# Tuning ZrTi6PtSi8 (Pm) to a target volume per atom by way of the strain along [001] under uniaxial stress

Target: a volume per atom of 15.426 Å³ for ZrTi6PtSi8 (Pm), within 0.007 Å³, to be reached by adjusting the strain along [001] under uniaxial stress. Runs use PET-OMat-S in UPET 0.3.1. We can run at 0, +0.75, +1.5 and +2.25 %, nothing in between.

Starting at 0 %: 15.341 Å³. Current result too low, and stretching a crystal usually gives it more volume, so the search moves to +0.75 %. Result: 15.385 Å³. A linear estimate from the last two runs points to about +1.45 %. The closest available setting, +1.5 %, gives 15.428 Å³. Close enough to 15.426 Å³, and the search stops here.

Table of these runs, chronological:

| strain (%) | volume per atom (Å³) |
|---|---|
| 0 | 15.341 |
| 0.75 | 15.385 |
| 1.5 | 15.428 |